# The pressure at which LiTa2AgS6 (Cmmm) reaches a desired density

To find where the density of LiTa2AgS6 (Cmmm) comes to 5.893 g/cm³, within 0.020 g/cm³, we vary the pressure and calculate each setting with rev-vdW-DF2 in CP2K 2026.2. Only the settings 0, 1.5, 3, 4.5 and 6 GPa are available for calculation.

At 0 GPa, the calculation returns 5.543 g/cm³. The value so far is too low. Since pressure raises the density, the next run moves to 1.5 GPa, which gives 5.640 g/cm³.

A linear estimate places the target around 5.4 GPa. We take the nearest setting, 6 GPa, and obtain 5.905 g/cm³. The value falls inside the tolerance around the target, which ends the search after three runs.